**Maximum atomic spin moment of Ti2NbMoO8 (C2/m) as a function of pressure**

The aim was to find the pressure at which the maximum atomic spin moment of Ti2NbMoO8 (C2/m) reached 1.150 μB, within 0.009 μB. This was answered with optB88-vdW calculations in SIESTA. Runs were possible only at the following settings: 0, 2, 4 and 8 GPa.

The first run, at 0 GPa, gave 1.332 μB.

After the first run at an extreme setting gave a value that was too high, the search was limited to settings on one side. The result for 4 GPa was 1.242 μB.

A linear estimate from the last two runs put the target at about 8.1 GPa. The run was made at 8 GPa, the nearest available, and gave 1.147 μB.

With this the target was reached within the tolerance. The search took three runs in total.

The table below records every run in the order in which it was carried out.

| pressure (GPa) | max. spin moment of an atom (μB) |
|---|---|
| 0 | 1.332 |
| 4 | 1.242 |
| 8 | 1.147 |